The task is to pick out, from 13 crystals with the cubic perovskite structure that contain oxygen, a crystal whose shear modulus is 74 GPa within 2 GPa. Each candidate is calculated in turn with LDA, using GPAW.

For reference, these are the volumes per atom of the candidates, known from earlier calculations:

| candidate | volume per atom (Å³) |
|---|---|
| BaSnO3 | 13.6 |
| SrTiO3 | 11.5 |
| CaTiO3 | 11.1 |
| CaGeO3 | 10.2 |
| BaZrO3 | 14.2 |
| SrHfO3 | 13.5 |
| BaGeO3 | 11.7 |
| HfSnO3 | 13.5 |
| BaPbO3 | 15.2 |
| BaTiO3 | 12.3 |
| CsSbO3 | 13.6 |
| PbTiO3 | 11.7 |
| SrGeO3 | 10.8 |

What helps here is that, for crystals with the cubic perovskite structure that contain oxygen, earlier results show a larger volume per atom mostly going with a lower shear modulus. I picked candidates on that basis.

The first candidate was HfSnO3, with a shear modulus of 90 GPa.

Since the result is above the target, I moved to a larger volume per atom and took BaZrO3 (14.2 Å³), which gave 106 GPa.

Against the rule of thumb, BaZrO3 took the result further from the target. So the volume per atom is only part of the picture, and the search continues. Since the result is above the target, I moved to a larger volume per atom and took BaPbO3 (15.2 Å³), which gave 74 GPa.

Since that is close enough to 74 GPa, this crystal is the one the search was meant to find, and the search ends after three runs.